Matching a set volume per atom across crystals of space group C2/c

The question is which of 13 crystals of space group C2/c has a volume per atom of 16.5 Å³, within 0.2 Å³. The volume per atom is calculated for one candidate at a time with PBE+U in VASP 6.6.1.

The mean atomic mass of each candidate is already known. The table lists it.

```json
[
  {"candidate": "LiMn2PbF9", "mean atomic mass (u)": 38.1},
  {"candidate": "VAgW2O8", "mean atomic mass (u)": 54.5},
  {"candidate": "CrCdGeO5", "mean atomic mass (u)": 39.6},
  {"candidate": "Li2CoF5", "mean atomic mass (u)": 21.0},
  {"candidate": "Zn2CoW2O8", "mean atomic mass (u)": 52.7},
  {"candidate": "Sr3YVO6", "mean atomic mass (u)": 45.3},
  {"candidate": "NaMnSi2O6", "mean atomic mass (u)": 23.0},
  {"candidate": "Na4TiCrO6", "mean atomic mass (u)": 24.0},
  {"candidate": "VAsO4F", "mean atomic mass (u)": 29.8},
  {"candidate": "CoAg2F5", "mean atomic mass (u)": 46.2},
  {"candidate": "VTlF4", "mean atomic mass (u)": 55.2},
  {"candidate": "Rb2Mn2NiO4", "mean atomic mass (u)": 44.8},
  {"candidate": "Li3Mn2F7", "mean atomic mass (u)": 22.0}
]
```

For crystals of space group C2/c, the mean atomic mass and the volume per atom tend to rise together. A higher mean atomic mass usually means a larger volume per atom. The search uses this pattern.

For Zn2CoW2O8, the first candidate, the volume per atom is 11.8 Å³. A result that is too low calls for a higher mean atomic mass. The candidate VTlF4 has 55.2 u. It yields 16.5 Å³. The crystal matches the target within the tolerance. No further candidates are needed.